Using UPET with PET-OMat-S+D3(BJ), we calculate the transverse speed of sound of 14 crystals that contain titanium, one at a time, looking for a value of 4.0 km/s within 0.1 km/s.

The table below lists the mean atomic mass of each candidate, which is already known.

```
candidate              mean atomic mass (u)
Li2TiF6 (P4_2/mnm)                    19.53
Ti3VO8 (Cm)                           26.88
TiBrCl (P4/nmm)                       54.41
Ti2GaPt2Sb (I-42d)                   112.90
Ti2TaVO8 (Cm)                         37.97
Ti3Si3N8 (R-3m)                       24.28
ZrTi2VO8 (Cm)                         30.49
TiPtSi (half-Heusler)                 90.34
TiCoAs (half-Heusler)                 60.57
Ca2Ti2MnO8 (C2/m)                     27.60
Ti3Si3N8 (P-6)                        24.28
Zr2TiZn3N6 (P31m)                     42.54
Li2TiWO6 (R3)                         34.16
TiSnS4 (Imma)                         49.14
```

Among crystals that contain titanium, a higher mean atomic mass has mostly gone with a lower transverse speed of sound in earlier results. This helps us decide which candidate to try.

The search begins with Ti3Si3N8 (R-3m), for which the result is 4.9 km/s. The result is above the target, so we move to a crystal with a higher mean atomic mass. We choose TiCoAs (60.57 u), which gives 3.6 km/s. A linear estimate from the last two results suggests a mean atomic mass of about 49.40 u. Among those left, TiSnS4 is nearest, with 49.14 u. Its result is 2.7 km/s. Contrary to the rule of thumb, TiSnS4 takes us further from the target. Clearly the mean atomic mass does not decide everything, but we carry on. To bring the value up, we pick a crystal with a lower mean atomic mass: Ti3VO8, at 26.88 u. This gives 3.9 km/s. As this falls within the tolerance, the search ends with this crystal, after four runs in total.